**Finding a target minimum direct gap among crystals of space group Ima2**

Among 9 crystals of space group Ima2, which one comes to a minimum direct gap of 0.7 eV, within 0.1 eV? To find out, HSE06@PBE calculations are run in GPAW, one crystal at a time. These values rest on structures relaxed earlier with PBEsol.

Below, the candidates are listed with their known mean atomic masses.

| candidate | mean atomic mass (u) |
|---|---|
| Na3AlSeC | 31 |
| ZrSiO4 | 31 |
| InTlTeSe | 131 |
| Sr2In2O5 | 54 |
| CS2 | 25 |
| Ba2In2O5 | 65 |
| NbAgSO2 | 53 |
| Na3AlSiSe | 34 |
| Ca2In2O5 | 43 |

The choice is guided by a trend seen earlier for crystals of space group Ima2. Those with a higher mean atomic mass mostly show a smaller minimum direct gap. Candidate 1 is Ba2In2O5. The calculation gives 2.3 eV. Since the value lies above the target, we take InTlTeSe, whose mean atomic mass is higher at 131 u. Its result is 0.7 eV. So this crystal meets the target 0.7 eV, and no further candidates need to be checked.